Determination of the biaxial strain in the (0001) plane that gives AuPt (WC type) a specified volume per atom

To establish the biaxial strain in the (0001) plane that gives AuPt (WC type) a volume per atom of 16.18 Å³, within 0.02 Å³, a series of PET-OMAD-S calculations is run in UPET 0.3.1. Calculations are available only at 0, +0.75, +1.5 and +2.25 %.

The search begins at 0 %, where the result is 15.98 Å³. So far the result is too low. It is known that stretching a crystal usually gives it more volume. The search therefore moves to +0.75 %, and the result there is 16.06 Å³.

The target has not yet been reached, although the last step went the right way. The next calculation is carried out beyond the previous setting, at +1.5 %, giving 16.14 Å³. The result approached the target without reaching it, so the search continues in the same direction. At +2.25 % the value is 16.23 Å³. Between the neighbouring settings +1.5 % and +2.25 % the result passes through 16.18 Å³, but neither setting gives a value within the tolerance. The closest result, 16.14 Å³, belongs to +1.5 %. A linear estimate places the target at about +1.83 %.